It was to be found at which biaxial strain in the (0001) plane the density of SrRu2O6 (P-31m) comes to 5.29 g/cm³, within 0.01 g/cm³. For this, calculations were run with r2SCAN in VASP. The answer has to be looked for among -4.5, -3, -1.5 and 0 %, since runs are possible at these settings only.

A value of 5.22 g/cm³ was obtained from the first run, at 0 %. Because the result so far was too low and stretching a crystal usually lowers its density, -1.5 % was chosen next. It gave 5.26 g/cm³. The last two runs, joined by a straight line, reach the target at about -2.6 %. The run at -3 %, the nearest available setting, gave 5.30 g/cm³. With this result the target of 5.29 g/cm³ is reached within the tolerance, and the search was ended after three runs.

The runs referred to above are summarised in the following table, in the order in which they were performed.

```
strain (%)  density (g/cm³)
0                      5.22
-1.5                   5.26
-3                     5.30
```